This search looks for the share of W replaced by Co that gives TaWMo (P3m1) a lattice parameter a of 4.3747 Å. The tolerance is 0.0080 Å. Each run uses MACE-MPA-0 in MACE 0.3.16. Only 0, 33.3, 66.7 and 100 % can be used. Other settings are not available for runs.

The first run is at 33.3 %. It gives 4.4799 Å. The value is above the target. One run does not show which way to go. So a second run is made at 100 %, giving 4.3771 Å. The result meets the target of 4.3747 Å within the tolerance. The search stops after two runs.